Among 11 crystals with the zinc-blende structure, the question is which has a bulk modulus of 149.4 GPa, within 5.0 GPa. To answer it, candidates are calculated in turn with PET-OMAD-S in UPET. Values of the volume per atom for all candidates, known from earlier calculations, are given here.

| candidate | volume per atom (Å³) |
|---|---|
| PdTe | 26.620 |
| CdTe | 34.266 |
| BN | 5.854 |
| AgBr | 28.938 |
| RhTe | 25.171 |
| ZnTe | 28.012 |
| TiC | 12.857 |
| CuS | 16.840 |
| GaSb | 28.513 |
| ZrC | 16.065 |
| HgS | 25.329 |

For crystals with the zinc-blende structure, previous results suggest a simple guide: where the volume per atom is larger, the bulk modulus is mostly lower. The candidates are picked with this in mind. The search starts with AgBr, which gives 35.3 GPa. The value is too low. A smaller volume per atom should help, so ZrC (16.065 Å³) is next. Its result is 148.9 GPa. With this result the search is complete, and this is the crystal that was looked for.